We searched for the strain along [001] under uniaxial stress that brought the transverse strain of MgSc4ZnO8 (F-43m) to 0.88 %, to within 0.08 %, using SevenNet-l3i5 calculations in SevenNet 0.13.0. Only a fixed set of settings was available for the simulations: -2.4, -1.2, +1.2 and +2.4 %.

Starting at +2.4 %, the calculation returned -0.78 %. The value so far was too low. Since a crystal that is stretched in one direction usually shrinks across it, the next run used +1.2 %, which gave -0.40 %. The last two runs, joined by a straight line, pointed to roughly -2.8 %. At -2.4 %, the closest setting on offer, the result was 0.83 %. That was close enough to 0.88 %, and the search ended after three runs.